The aim is to identify the pressure for which MnTe (NiAs type) exhibits a Fermi velocity of 3.15 ×10⁵ m/s within 0.04 ×10⁵ m/s. The calculations employ revPBE as implemented in GPAW 26.7.0. Structural relaxation preceded the present calculations and was carried out with PBEsol. The set of settings at which runs were possible comprises 0, 2, 4 and 6 GPa and no others.

At 4 GPa, the first result is 2.95 ×10⁵ m/s. This value is too low, and since a single run does not indicate the direction of change, a second run is made at 0 GPa. It gives 3.42 ×10⁵ m/s. A straight line through the last two runs reaches the target at approximately 2.3 GPa. The nearest available setting, 2 GPa, gives 3.16 ×10⁵ m/s. This falls within the tolerance, and the search is accordingly concluded.